## Finding the biaxial strain in the (001) plane at which Ge2TeS (Cm) reaches a target strain normal to the plane

Target: a strain normal to the plane of -1.629 % ± 0.200 % for Ge2TeS (Cm). Runs with PBE in CP2K vary the biaxial strain in the (001) plane until the target is met. Runs are possible only at -2, -1, +1 and +2 %.

Starting at +1 %, the calculation returns -0.807 %. Because a crystal that is stretched in a plane usually gets thinner across it, a value that is too high calls for a step toward +2 %. That run yields -1.556 %. With this result inside the tolerance, the search ends. It takes two runs in all.